Pressure needed for a given linear thermal expansion coefficient at 300 K in AlIr (CsCl type)

The linear thermal expansion coefficient at 300 K of AlIr (CsCl type) is to be brought to 6.8 ×10⁻⁶/K, within 0.1 ×10⁻⁶/K, by varying the pressure. Each run is a PBE calculation in Quantum ESPRESSO. Runs are possible only at the following settings: 0, 2.5, 5 and 10 GPa.

The search starts at 0 GPa, which gives 8.4 ×10⁻⁶/K. With the first run at the edge of the range already too high, the remaining candidates all lie on one side. The next is 5 GPa, with 7.5 ×10⁻⁶/K. The last two runs give a linear estimate of about 8.9 GPa. At 10 GPa, the nearest available setting, the result is 6.8 ×10⁻⁶/K. This matches the target of 6.8 ×10⁻⁶/K within the tolerance, so the search ends after three runs.